Which of 9 crystals of space group Pa-3 has a Young's modulus of 301.5 GPa, to within 7.0 GPa? Calculations with rev-vdW-DF2 in VASP, one candidate at a time, answer this. Earlier calculations provide the mean nearest-neighbour distance for every candidate, shown here.

| candidate | mean nearest-neighbour distance (Å) |
|---|---|
| HfTe2 | 2.90 |
| MgSe2 | 2.52 |
| RuS2 | 2.27 |
| TiSe2 | 2.59 |
| WS2 | 2.42 |
| WSe2 | 2.55 |
| TiTe2 | 2.80 |
| TiS2 | 2.45 |
| RuSe2 | 2.49 |

Earlier results for crystals of space group Pa-3 show that those with a larger mean nearest-neighbour distance mostly have a lower Young's modulus, which guides the choice.

For TiS2, the first candidate, the calculated Young's modulus is 103.5 GPa.

The value falls short of the target, which points to a smaller mean nearest-neighbour distance. The next candidate is RuS2, with 2.27 Å, giving 303.5 GPa.

The result meets the target of 301.5 GPa, so this is the crystal we wanted.